Screening crystals of space group P2_1/m that contain oxygen by longitudinal speed of sound

To find which of 9 crystals of space group P2_1/m that contain oxygen reaches a longitudinal speed of sound of 5.879 km/s within 0.200 km/s, calculations with MACE-MPA-0 in MACE are made candidate by candidate. The following table gives the known mean atomic mass of each candidate.

| candidate | mean atomic mass (u) |
|---|---|
| Y2O3 | 45.2 |
| BeAlGaO4 | 24.2 |
| Y2Si2O7 | 31.5 |
| LaScO3 | 46.4 |
| Li4H3IO3 | 18.7 |
| YCdBrO2 | 62.6 |
| BeAl2O4 | 18.1 |
| TiVO4 | 27.1 |
| MnCrO4 | 28.5 |

Earlier results for crystals of space group P2_1/m that contain oxygen show that those with a higher mean atomic mass mostly have a lower longitudinal speed of sound, which guides the choice among these candidates.

1. The search starts with TiVO4, which gives 7.243 km/s.
2. With the result above the target, Y2Si2O7 is chosen for its higher mean atomic mass of 31.5 u. It gives 6.814 km/s.
3. On a straight line through the two latest results, the target lies near a mean atomic mass of 41.1 u. Among the remaining candidates, Y2O3 (45.2 u) is closest and yields 5.914 km/s.

The crystal thus meets the target within the tolerance, and the search ended.